**Sifting through crystals of four elements for a given maximum zone-centre phonon frequency without LO shift**

Among 11 crystals of four elements, the aim is one with a maximum zone-centre phonon frequency without LO shift of 715.5 cm⁻¹, give or take 10.0 cm⁻¹. The maximum zone-centre phonon frequency without LO shift is calculated with MACE-MPA-0 in MACE 0.3.16 for one candidate after another. Earlier calculations already give the volume per atom of each candidate, as the table shows.

\begin{tabular}{lrr}
\hline
candidate & structure & volume per atom (Å³) \\
\hline
LaNbSn2O6 & C2/m & 16.070 \\
Ba2ZnSO6 & Fm-3m & 12.519 \\
Ba2Al2HgO6 & R-3m & 17.456 \\
AlGa2Ag3O6 & C2/m & 12.191 \\
Al2GaInN4 & P3m1 & 12.155 \\
Be3HgSeS3 & P3m1 & 18.010 \\
LiAu2Sn2Pb & R3m & 25.026 \\
Sr2ZrTiO6 & Fm-3m & 13.462 \\
TaNb2VO8 & P2/m & 12.147 \\
AlGa2BN4 & Pm & 9.797 \\
La3ScCl4O4 & I4mm & 18.931 \\
\hline
\end{tabular}

Among crystals of four elements, a larger volume per atom has mostly gone together with a lower maximum zone-centre phonon frequency without LO shift in earlier results, and that pattern guides the search.

A calculation for AlGa2BN4 opens the search and yields 865.0 cm⁻¹.

Above the target, then. Next in line is Sr2ZrTiO6, chosen for its larger volume per atom of 13.462 Å³, and it gives 813.7 cm⁻¹.

Joining the last two results with a straight line points to a volume per atom of roughly 20.478 Å³. That makes La3ScCl4O4, with 18.931 Å³, the next choice. It returns 562.5 cm⁻¹.

A linear estimate aims at a volume per atom of about 15.600 Å³, and LaNbSn2O6, at 16.070 Å³, is the nearest candidate remaining. It gives 716.5 cm⁻¹.

That matches the target of 715.5 cm⁻¹, so this crystal is the one sought.